Among 8 crystals of space group Pmm2, a crystal with a volume per atom of 11.0 Å³ within 0.1 Å³ is sought. The volume per atom is calculated for one candidate at a time, with PBE+U in VASP. Each candidate is listed below with its known mean atomic mass.

| candidate | mean atomic mass (u) |
|---|---|
| Gd4CuSn8 | 126 |
| Zn3Cr8FeO16 | 33 |
| ZnFe8Ni3O16 | 34 |
| Ti3Mn2Pb5O15 | 61 |
| SrHf2PbO6 | 75 |
| Ca5TiMn4O15 | 28 |
| Mn3Fe9O16 | 33 |
| HfMn2CrO6 | 44 |

The choice is guided by earlier results for crystals of space group Pmm2, in which a higher mean atomic mass mostly came with a larger volume per atom.

A value of 13.5 Å³ is calculated for the first candidate, Ti3Mn2Pb5O15.

With the result too high, HfMn2CrO6 is calculated next, as its mean atomic mass of 44 u is lower. The value obtained is 13.1 Å³.

As the last value lies above the target, Zn3Cr8FeO16, with a lower mean atomic mass of 33 u, follows. It yields 10.9 Å³.

This is the crystal that was looked for. The search is concluded after three runs.